### Finding the share of Hf replaced by Al that gives HfB2 (P6/mmm) a chosen linear thermal expansion coefficient at 300 K

PBEsol calculations in VASP are used to find the share of Hf replaced by Al at which the linear thermal expansion coefficient at 300 K of HfB2 (P6/mmm) equals 8.79 ×10⁻⁶/K to within 0.20 ×10⁻⁶/K. Runs are available at 0, 25, 50, 75 and 100 % and at no other settings.

Starting at 50 %, we get a result of 7.42 ×10⁻⁶/K.

The result is lower than wanted. Which way to move is not yet known from one run, so the next calculation is at 75 %. It gives 8.74 ×10⁻⁶/K. That is within the tolerance, and the search stops here, after two runs in total.